This entry seeks, among 11 crystals of four elements, one with an elastic constant C12 of 102.73 GPa, within 6.00 GPa. The elastic constant C12 is calculated for one candidate at a time with PET-OMat-S in UPET. Below, the mean nearest-neighbour distance of each candidate is given as found in earlier calculations.

\begin{tabular}{lr}
\hline
candidate & mean nearest-neighbour distance (Å) \\
\hline
ZrHfAlN3 (P3m1) & 2.1612 \\
CeDyFe2Si2 (P4mm) & 2.5115 \\
Ba2NaLiSb2 (P-62m) & 3.2932 \\
AlIn6As2P5 (R3m) & 2.5610 \\
TiAlCoMo (F-43m) & 2.6500 \\
CoNiRuSi6 (P3m1) & 2.3382 \\
CrFeCu4Ge2 (R-3m) & 2.5379 \\
Ti4ZnSiC2 (P-6m2) & 2.2790 \\
NbMoSiC (P3m1) & 2.3123 \\
Al3FeNi3Cu (P4mm) & 2.4643 \\
Mg3CdTe3Se (P4/mmm) & 2.9615 \\
\hline
\end{tabular}

In earlier results for crystals of four elements, crystals whose mean nearest-neighbour distance is larger mostly had a lower elastic constant C12. The search follows this rule within the family.

1. Mg3CdTe3Se comes first. Its elastic constant C12 is 30.23 GPa.
2. Since the result falls short of the target, CrFeCu4Ge2 follows, its mean nearest-neighbour distance being smaller at 2.5379 Å. The result is 105.78 GPa.

With this result, the crystal sought has been found, and the search stops after two runs.